Which of the crystals that contain ruthenium has the wanted density

Among 14 crystals that contain ruthenium, which one has a density of 10.346 g/cm³, within 0.200 g/cm³? PET-OMat-S calculations in UPET are run for one candidate at a time. The mean atomic mass is known for all candidates and is given here.

| candidate | mean atomic mass (u) |
|---|---|
| NbAlRu2 (Heusler) | 81 |
| Sr2RuBiO6 (Fm-3m) | 58 |
| FeRu2Sn3 (Imma) | 102 |
| TiNiRuSi2 (I-4m2) | 53 |
| Al5CoRu4 (P4/mmm) | 60 |
| RuOs (WC type) | 146 |
| Zr6HfRuN8 (P2/m) | 59 |
| TaRu2N3 (P-6m2) | 71 |
| ZrCoRuSi2 (I-4m2) | 61 |
| V2CoRuO6 (R3) | 36 |
| Co2PdRuSi8 (Pmmm) | 46 |
| IrRu3Ge4 (R3) | 98 |
| CuAgRu (I4mm) | 91 |
| Al4PtRh2Ru (P4mm) | 76 |

Earlier results for crystals that contain ruthenium show that a higher mean atomic mass mostly goes with a higher density. This guides the choice.

1. Starting with Al4PtRh2Ru gives a density of 9.186 g/cm³.
2. Too low. Next is a crystal with a higher mean atomic mass, CuAgRu at 91 u. Result: 10.426 g/cm³.

This crystal meets the target. Done.